Goal: find the biaxial strain in the (100) plane at which the strain normal to the plane of TiSi (Cmmm) reaches 1.6 %, within 0.3 %. Calculated with PBEsol in VASP. The available settings are -2.4, -1.2, +1.2 and +2.4 %. Nothing in between can be run.

First calculation at +1.2 % gives -1.3 %. The result is too low. From physics, a crystal that is stretched in a plane usually gets thinner across it. So the search goes to -2.4 %. It gives 3.2 %. From a straight line through the last two results: about -1.1 %. Nearest setting, -1.2 %, gives 1.5 %. This meets the target of 1.6 %. Done after three runs.

Table of runs, in order:

```
strain (%),normal strain (%)
1.2,-1.3
-2.4,3.2
-1.2,1.5
```